# Locating a target electronic permittivity within crystals of space group P-43m that contain selenium

The electronic permittivity of 12 crystals of space group P-43m that contain selenium is computed candidate by candidate at the PBE level in VASP until a value of 6.602 within 0.100 is obtained. The band gap of each candidate, as known from earlier calculations, is listed in the following table.

```
candidate,band gap (eV)
Rb4SeS4,1.469
Zn4Se3S,1.306
TaCu3Se4,1.606
NaLi3TiSe4,2.167
NbAg3Se4,1.383
Mg4Te3Se,2.079
Be4Se3S,2.595
Mg3CdSe4,1.930
Be4SeS3,2.658
NbCu3Se4,1.371
MgZn3Se4,1.424
NaTiCu3Se4,1.357
```

Among crystals of space group P-43m that contain selenium, a lower electronic permittivity has mostly been found together with a larger band gap in earlier work. The selection is guided accordingly.

1. For Rb4SeS4, chosen as the starting candidate, the electronic permittivity is found to be 4.122.
2. The result lies below the target, and the next candidate is therefore NaTiCu3Se4, whose band gap is smaller at 1.357 eV. A value of 6.727 is obtained.
3. The target is estimated at a band gap of about 1.362 eV by a straight line through the last two points, and NbCu3Se4, with 1.371 eV, is the closest remaining choice. It gives 7.213.
4. For NbCu3Se4, the deviation from the target increases rather than decreases, which shows that the band gap is not all that matters. The search proceeds. A larger band gap is sought next because the value is too high, and MgZn3Se4, with a band gap of 1.424 eV, gives 6.552.

This crystal is therefore the one sought, and the search was ended after four runs.